### Share of Sb replaced by Sn needed for a given lattice parameter a in SrInCdSb2 (P3m1)

Target for SrInCdSb2 (P3m1): lattice parameter a of 4.918 Å, tolerance 0.006 Å. The setting varied is share of Sb replaced by Sn. Calculations use r2SCAN in VASP 6.6.1. The available settings are 0, 8.33, 16.67 and 25 %, and no others can be run.

The first calculation, at 25 %, returns 4.873 Å. Run one sat at the edge of the available settings and came out too low. With one side left to search, 8.33 % is next. Result: 4.956 Å. The last two runs put the target at about 16.0 % on a straight line. The closest setting, 16.67 %, gives 4.916 Å. This result is close enough to 4.918 Å, and the search ends.